One candidate at a time, PET-OMat-S runs in UPET look for a crystal among 15 crystals that contain silicon with a transverse speed of sound of 2.02 km/s, within 0.10 km/s.

The table gives the known mean atomic mass for every candidate.

| candidate | mean atomic mass (u) |
|---|---|
| Zr2SiGeS2 (P-4m2) | 57.88 |
| Si7C (P-43m) | 26.08 |
| Hf3NbSi8 (C222) | 71.09 |
| SiGe3Sn3C (R3m) | 76.76 |
| GaInCdSiAs4 (I-4) | 78.09 |
| Pd2Pt4Si2Ge (Immm) | 124.66 |
| NbVWSi6 (I4mm) | 55.13 |
| ZrTi3Si4 (Pm) | 43.40 |
| Ni3Ru2Si10 (I4/mmm) | 43.94 |
| RuMoSi (P-62m) | 75.03 |
| CdCuAgSiSe4 (I-4) | 78.47 |
| Si4Ge5Sn (R3m) | 59.42 |
| ZrTi3Si2Ge2 (Pm) | 54.53 |
| Si3Ge3SnC (R3m) | 54.11 |
| Si8Ge3C5 (Cm) | 31.41 |

For crystals that contain silicon, earlier results suggest that the transverse speed of sound is mostly lower where the mean atomic mass is higher, so the choice follows the mean atomic mass.

1. Si4Ge5Sn comes first. Its transverse speed of sound is 3.22 km/s.
2. To come down, the next choice is CdCuAgSiSe4, whose mean atomic mass of 78.47 u is higher. It gives 1.94 km/s.

This is the crystal that was wanted, and the search ends.